## Choice of a crystal among hafnium-doped crystals by substitution energy

A substitution energy of −0.403 eV, within 0.030 eV, is the target for a search among 13 hafnium-doped crystals. The calculations use PET-OMat-S in UPET 0.3.1, one candidate after another.

The table gives the distance to the site's neighbours of the candidates, known from earlier calculations.

```
candidate	crystal structure	defect	mean distance to neighbours (Å)
YSc2InN4	I4/mmm	Hf-doped, cell of 32 atoms	2.28
TiTaW2Mo4	R-3m	Hf-doped, cell of 32 atoms	2.79
Sc2InN3	P-3m1	Hf-doped, cell of 36 atoms	2.23
ZrV2	I4_1/amd	Hf-doped, −1.2% biaxial strain in the (001) plane, cell of 24 atoms	3.06
NbSi2	P6_422	Hf-doped, cell of 27 atoms	2.76
Ni	fcc	Hf-doped, cell of 27 atoms	2.55
Ti3VAl2C2	P3m1	Hf-doped, cell of 32 atoms	2.21
ZrCo2Si2	I4/mmm	Hf-doped, cell of 25 atoms	2.97
Ti2Sn	P6_3/mmc	Hf-doped, cell of 36 atoms	3.07
Ta2NbC2	R-3m	Hf-doped, cell of 35 atoms	2.22
ZrO2	rutile	Hf-doped, cell of 24 atoms	2.10
Zr3TiN4	R-3m	Hf-doped, cell of 32 atoms	2.24
ZrNbO4	P-4m2	Hf-doped, cell of 24 atoms	2.07
```

Among hafnium-doped crystals, a larger distance to the site's neighbours has mostly gone with a higher substitution energy in earlier results, and the search uses this as a guide.

The calculation for Hf-doped ZrV2 comes first and yields −0.051 eV. Since the value lies above the target, Hf-doped NbSi2 is chosen next for its smaller distance to the site's neighbours of 2.76 Å. It yields 0.317 eV. For Hf-doped NbSi2, the result moved the wrong way. The distance to the site's neighbours is therefore not the only guide. To lower the result, a crystal with a smaller distance to the site's neighbours is taken: Hf-doped ZrO2 (2.10 Å). Its result is −0.388 eV. Its result meets the target of −0.403 eV within the tolerance, and the search among the crystals ends.